Steering GeSe (single layer) towards a target film height through the share of Se replaced by S

The aim here is to find the share of Se replaced by S at which GeSe (single layer) has a film height of 2.621 Å, give or take 0.003 Å, using calculations with PBEsol in VASP. The choice is limited, as the calculations can be carried out only at 0, 25, 50, 75 and 100 %.

Starting at 75 %, we obtain 2.499 Å.
The result lies below the target. To learn which way to move, we need a second point, so the next run is at 50 %. It comes out at 2.623 Å.
The result is within the tolerance, so the search finishes after two runs.
An interpolation between the runs places the exact value of 2.621 Å at about 50.4 %.